Here we search 14 crystals of space group F-43m for a maximum zone-centre phonon frequency without LO shift of 232.2 cm⁻¹. The tolerance is 4.0 cm⁻¹. We calculate one candidate after the other with LDA in GPAW 26.7.0. Here is the bulk modulus of each candidate, as found in earlier calculations.

\begin{tabular}{lr}
\hline
candidate & bulk modulus (GPa) \\
\hline
TaW2Mo & 296.65 \\
LiMgAgSn & 65.97 \\
MgAgPdSn & 113.02 \\
MgCuPdSn & 121.49 \\
TaNbRuW & 275.27 \\
TaRuW2 & 307.53 \\
TaRuWMo & 299.64 \\
Fe2CoGe & 249.28 \\
TaNbW2 & 269.17 \\
LiAgPtSn & 125.92 \\
LiMgRhSn & 105.49 \\
TaMnAlIr & 261.68 \\
TiTaRuW & 260.63 \\
LiZnPtSn & 118.39 \\
\hline
\end{tabular}

To choose, we use what earlier results show for crystals of space group F-43m. Those with a higher bulk modulus mostly have a lower maximum zone-centre phonon frequency without LO shift.

The first candidate is LiMgRhSn. Its maximum zone-centre phonon frequency without LO shift comes out as 376.6 cm⁻¹.

This is too high, so we go to a crystal with a higher bulk modulus. That is TaRuW2, with 307.53 GPa. Its result is 195.4 cm⁻¹.

A linear estimate through the last two points gives a bulk modulus of about 266.50 GPa. Among the remaining crystals, TaNbW2 is nearest (269.17 GPa). We get 239.3 cm⁻¹.

The linear estimate from the last two results is a bulk modulus of about 275.37 GPa. TaNbRuW, at 275.27 GPa, is the nearest one left. Its result is 246.8 cm⁻¹.

For TaNbRuW, the value went the wrong way. The rule of thumb did not hold here. The bulk modulus is only part of the story, so we continue. We are above the target. So we look for a higher bulk modulus. TaRuWMo, at 299.64 GPa, gives 233.8 cm⁻¹.

The search is over after five runs: this crystal is the one we were looking for.